Finding a match for a given maximum atomic spin moment in crystals of space group P4/nmm that contain cobalt

Which of these 9 crystals of space group P4/nmm that contain cobalt has a maximum atomic spin moment of 1.00 μB, within 0.08 μB? We calculate the maximum atomic spin moment one candidate at a time, using PBEsol in GPAW.

The table lists the mean nearest-neighbour distance for each candidate, from earlier calculations.

```
candidate	mean nearest-neighbour distance (Å)
FeCo	2.427
BaCoPF	2.403
AlCo	2.400
CoAg	2.531
TiCo	2.455
FeCoPtMo	2.600
LaCoAsO	2.334
Co2As	2.270
CoRu	2.498
```

For crystals of space group P4/nmm that contain cobalt, earlier results show a trend: those with a larger mean nearest-neighbour distance mostly have a larger maximum atomic spin moment. The search uses this.

FeCo is calculated first and gives 2.39 μB.

Too high. Next is a crystal with a smaller mean nearest-neighbour distance: Co2As, at 2.270 Å. It gives 0.56 μB.

By a straight line through the last two results, the target lies near 2.308 Å in mean nearest-neighbour distance. LaCoAsO is closest at 2.334 Å. It gives 0.50 μB.

LaCoAsO breaks the rule of thumb. Its result is further from the target, so the mean nearest-neighbour distance alone is not enough. The search continues. With the result too low, we turn to AlCo, which has a larger mean nearest-neighbour distance (2.400 Å). Result: 1.05 μB.

This is the crystal in question, and the search is done.